Which of the crystals of space group Amm2 that contain oxygen reaches the wanted density

Among 9 crystals of space group Amm2 that contain oxygen, one with a density of 4.77 g/cm³ (tolerance 0.20 g/cm³) is wanted. Candidates are calculated singly with PBE in the unnamed plane-wave code.

The table below lists the known mean atomic mass for every candidate.

| candidate | mean atomic mass (u) |
|---|---|
| ZrHf3O8 | 62.9 |
| ScTaPb2O6 | 73.6 |
| Ta2NbVO10 | 47.6 |
| VSn2SbO6 | 50.6 |
| CaBe3O4 | 16.4 |
| SrNd4PbO8 | 71.4 |
| KNbO3 | 36.0 |
| LaTaPb2O6 | 83.0 |
| YTaPb2O6 | 78.0 |

In earlier results for crystals of space group Amm2 that contain oxygen, the density is mostly higher where the mean atomic mass is higher. The search relies on this within these crystals.

1. The search begins with CaBe3O4, whose density is 2.78 g/cm³.
2. Since the value is too low, we choose KNbO3, whose mean atomic mass is higher at 36.0 u. The result is 4.44 g/cm³.
3. A straight line through the last two results puts the target at a mean atomic mass of about 39.9 u. Of the remaining candidates, Ta2NbVO10 comes nearest (47.6 u) and gives 4.72 g/cm³.

With this result, the sought crystal is found and the search is complete.